# Searching among crystals of space group P3_121 for a chosen formation energy

We seek a crystal with a formation energy of -2.906 eV/atom, within 0.100 eV/atom, among 8 crystals of space group P3_121. Each candidate is calculated in turn with PBEsol, using the unnamed plane-wave code. Previous calculations have determined the volume per atom of all candidates. The table gives these results.

| candidate | volume per atom (Å³) |
|---|---|
| GeSe2 | 26.1 |
| CdS | 21.9 |
| GeO2 | 13.6 |
| GaPO4 | 13.0 |
| CdTe | 30.3 |
| SiO2 | 12.8 |
| GaAsO4 | 13.8 |
| TiO2 | 19.6 |

For crystals of space group P3_121, those with a larger volume per atom have mostly shown a higher formation energy in earlier results. The choice of the next candidate follows this pattern.

1. First, CdTe is examined. Its formation energy is -0.301 eV/atom.
2. This result is too high. A crystal with a smaller volume per atom is taken next. This is GaAsO4, with a volume per atom of 13.8 Å³, and it gives -1.531 eV/atom.
3. Too high a value calls for a smaller volume per atom. The candidate GaPO4, with 13.0 Å³, is calculated next and gives -2.176 eV/atom.
4. Since the result is too high, a candidate with a smaller volume per atom is chosen. SiO2 has a volume per atom of 12.8 Å³ and gives -2.852 eV/atom.

This is the crystal that was looked for. No further candidate needs to be examined.